Runs with revPBE+D3(BJ) in CP2K 2026.2 are used to find a crystal with a minimum direct gap of 2.506 eV, within 0.100 eV. There are 9 crystals of space group R-3m to choose from, and they are calculated one at a time.

Previous calculations provide the volume per atom of all candidates. The table below lists them.

| candidate | volume per atom (Å³) |
|---|---|
| LiHF2 | 8.8 |
| CsNaI2O8 | 19.4 |
| Mg3ZnO4 | 9.6 |
| NaBiSe2 | 25.7 |
| RbNaI2O8 | 18.1 |
| MgS2 | 20.0 |
| Ba2PCl | 34.9 |
| Ag2BrCl | 22.2 |
| CdCl2 | 24.6 |

The choice of candidates is guided by earlier results. For crystals of space group R-3m, those with a larger volume per atom mostly have a smaller minimum direct gap.

MgS2 is calculated first. It gives 1.135 eV.

The value is below the target. The next candidate should have a smaller volume per atom. RbNaI2O8 has 18.1 Å³, and it gives 1.802 eV.

Too low a value calls for a smaller volume per atom. The next candidate is Mg3ZnO4, at 9.6 Å³. The result is 3.250 eV.

The volume per atom of the wanted crystal is expected between 9.6 Å³ and 18.1 Å³. This follows from the results so far and the rule used in the search. No untried candidate falls between these values. The search closes after three runs. The nearest result is that of RbNaI2O8, at 1.802 eV.